Si2Ge3Sn (I-4m2): strain along [001] under uniaxial stress required for a target uniaxial stress

For Si2Ge3Sn (I-4m2), the strain along [001] under uniaxial stress giving a uniaxial stress of 0.73 GPa within 0.09 GPa is located with LDA calculations in VASP. Calculations are available only at -1, -0.5, +0.5 and +1 %.

The first run, at -1 %, gives -0.88 GPa. +0.5 % is chosen next because the value is too low and more stretching needs more tensile stress. It gives 0.46 GPa.

From a straight line through the last two results, the target lies at about +0.80 %. We run at +1 %, the nearest setting available, and obtain 0.93 GPa. No setting meets the tolerance. The target 0.73 GPa lies between the results for the neighbouring settings +0.5 % and +1 %, and neither is close enough. The closest is +1 %, with 0.93 GPa. Linear interpolation reaches the target at about +0.79 %.